Screening crystals of three elements by band gap

Which of 14 crystals of three elements has a band gap of 1.415 eV, within 0.200 eV? The band gap is calculated with HSE06 in the unnamed code, one candidate at a time. Before these calculations, all structures had been relaxed with PBEsol. Known mean atomic masses of the candidates:

```
candidate         structure  mean atomic mass (u)
LuVO3      cubic perovskite                  54.8
BaTiS4                 C2/c                  52.2
FeTeO4                 Cmmm                  41.2
Sc2ReO5                P4/n                  44.5
ZrSiO4                P-3m1                  30.6
AlGaO3                  R-3                  28.9
Sc3Al5N8                 Pm                  23.9
LaSbO4               Cmc2_1                  54.1
Ge2SnO6                C222                  40.0
Ga3AlAs4                R3m                  67.0
W3MoN4                 P3m1                  87.9
HfTiO4                 P2/c                  48.4
Ta3W2N5               P-6m2                  98.1
HfTiN2                  R3m                  63.6
```

Within crystals of three elements, earlier results indicate that the band gap is mostly smaller where the mean atomic mass is higher. This guides which candidate comes next.

1. The search starts with AlGaO3, which gives 5.950 eV.
2. A higher mean atomic mass should lower the result, so Ga3AlAs4 (67.0 u) follows and gives 1.601 eV.

This crystal fits the target, and no further candidates are needed.